Search for the share of S replaced by Br that gives Zn2GaCuS4 (I-42m) a target lattice parameter c

The share of S replaced by Br is to be found at which Zn2GaCuS4 (I-42m) has a lattice parameter c of 11.06 Å, within 0.03 Å. Calculations are done with LDA in CP2K 2026.2. No settings other than 0, 6.25, 12.5 and 25 % are available for runs.

The search begins at 0 %, which gives 10.50 Å. The result from the first run, made at one end of the settings, is too low. The search is thus confined to one side, and 12.5 % follows. The value obtained is 10.78 Å.

A straight line through the two latest results meets the target at about 25.0 %. The setting 25 % is taken as nearest and gives 11.08 Å. The search is complete after three runs: at 25 %, the result is 11.08 Å.